### Identifying a crystal with the required ionisation energy among films with (100) faces

From a set of 15 films with (100) faces, a crystal with an ionisation energy of 5.39 eV is sought, with a tolerance of 0.10 eV. The ionisation energy is computed for one candidate at a time using WC in GPAW. All calculations were performed on structures that had been relaxed beforehand with PBE.

The table below lists the previously calculated band gap for each of the candidates.

| candidate | crystal structure | film | band gap (eV) |
|---|---|---|---|
| AlGa2P2N(100) | Imm2 | 7.3 Å | 0.42 |
| Ga4InAs5(100) | Imm2 | 4.1 Å | 1.50 |
| Li3PSe2S2(100) | P-42_1m | 15.4 Å | 1.80 |
| TiO2(100) | rutile | 4.6 Å | 3.08 |
| InTe(100) | I4/mcm | 12.9 Å | 0.32 |
| AlGaO3(100) | C2/m | 17.7 Å | 2.86 |
| HfTiO4(100) | P2_1 | 14.8 Å | 2.34 |
| Si2GeC(100) | Pmn2_1 | 8.6 Å | 0.37 |
| Al3AsP2(100) | Imm2 | 11.8 Å | 1.11 |
| KNaSe(100) | Pnma | 8.1 Å | 1.77 |
| BiF3(100) | Pnma | 9.8 Å | 4.28 |
| Ga3In2P5(100) | Imm2 | 6.0 Å | 0.67 |
| SnSiO4(100) | – | 9 Å, O at the surface | 1.66 |
| Ga3SbAsP(100) | Imm2 | 8.2 Å | 0.61 |
| SiGe4(100) | C2/m | 17.4 Å, H-capped | 0.55 |

Previous calculations on films with (100) faces show a tendency for the ionisation energy to be higher when the band gap is larger. This tendency informs the choice of the next candidate.

1. The first candidate is TiO2(100), whose ionisation energy comes out as 7.99 eV.
2. Being above the target, this result points to a crystal with a smaller band gap. Ga3In2P5(100), whose band gap is 0.67 eV, gives 5.37 eV.

The value agrees with the target of 5.39 eV within the tolerance, so this crystal is the one being looked for.